**Which of the crystals that contain selenium has the band gap we want**

Our task is to find, among 11 crystals that contain selenium, a crystal with a band gap of 1.9 eV, within 0.1 eV. Each candidate gets its own HSE06 calculation in VASP 6.6.1. We don't relax the structures in these runs. That step uses PBE, a different method, and happens first.

The mean atomic mass is known for each crystal, and we list it below:

| candidate | structure | mean atomic mass (u) |
|---|---|---|
| MnSnSe3 | R3 | 82.11 |
| MgPbSeS | R3m | 85.63 |
| SiSeS | I2_12_12_1 | 46.37 |
| HfSiSe | P4/nmm | 95.18 |
| GaCuSeS | I2_12_12_1 | 61.08 |
| SnPb4Te2Se3 | Cm | 143.96 |
| Be4CdSe5 | I-4m2 | 54.33 |
| Mg5Se2S3 | R3m | 37.56 |
| LiSbSe2 | P2_1/m | 71.66 |
| Mg4Se3S | R3m | 45.77 |
| HgSnTeSe | P4/mmm | 131.47 |

For crystals that contain selenium, earlier results tell us something useful: when the mean atomic mass is higher, the band gap is mostly smaller. So we let the mean atomic mass steer the search. First up is Mg4Se3S. It comes out at 3.5 eV. Since we're above the target, we try MnSnSe3, with its higher mean atomic mass of 82.11 u. It gives 0.0 eV. We take a linear estimate through the last two results: a mean atomic mass of about 62.38 u. The best match left is GaCuSeS, at 61.08 u, which gives 1.5 eV. Fitting a straight line to the last two results, we land at a mean atomic mass of roughly 55.47 u. Among those left, Be4CdSe5 is closest with 54.33 u, and it gives 3.2 eV. Look at what the four runs give us. Together with the search rule, they say the crystal we want has a mean atomic mass between 54.33 u and 61.08 u, with 1.9 eV as the aim. No candidate we have not tried yet lands in that range, so the search stops here. The nearest value belongs to GaCuSeS, at 1.5 eV.